### Searching sheets that contain vanadium for a given work function

Let's find a crystal among 15 sheets that contain vanadium whose work function is 5.09 eV, within 0.05 eV. We run VASP 6.6.1 with rev-vdW-DF2 on one candidate at a time. We start from what earlier calculations tell us about the mean nearest-neighbour distance of each candidate:

\begin{tabular}{lrr}
\hline
candidate & form & mean nearest-neighbour distance (Å) \\
\hline
VMoS4 & single layer & 2.362 \\
VMoTe4 & 2 layers & 2.688 \\
VFeBr6 & single layer & 2.514 \\
VCl3 & 2 layers & 2.368 \\
VTeSe & 2 layers & 2.561 \\
VGe2As & 2 layers & 2.501 \\
HfVTe2S2 & single layer & 2.547 \\
VFe2Se4 & 2 layers & 2.457 \\
VS2 & 2 layers & 2.351 \\
HfVTe4 & 2 layers & 2.769 \\
VWS4 & 2 layers & 2.365 \\
VWMoS6 & single layer & 2.379 \\
VClO & single layer & 2.083 \\
VSnSe4 & 2 layers & 2.522 \\
VTe2 & turned 180°, Te over V & 2.704 \\
\hline
\end{tabular}

Earlier results for sheets that contain vanadium show that those with a larger mean nearest-neighbour distance mostly have a smaller work function, and we use this to guide the choice. Our first choice is VCl3, and we get 5.99 eV. The result exceeds the target. The next choice, VMoTe4, has a larger mean nearest-neighbour distance of 2.688 Å and gives 5.17 eV. A straight line through the two latest results crosses the target at a mean nearest-neighbour distance of about 2.719 Å. So we pick VTe2, with 2.704 Å, and get 5.20 eV. That went the wrong way: VTe2 took us away from the target. The mean nearest-neighbour distance is only a rough guide. To lower the result, HfVTe4 is taken next, with a larger mean nearest-neighbour distance of 2.769 Å. It gives 5.10 eV. That settles it: this is the crystal we were looking for, found after four runs.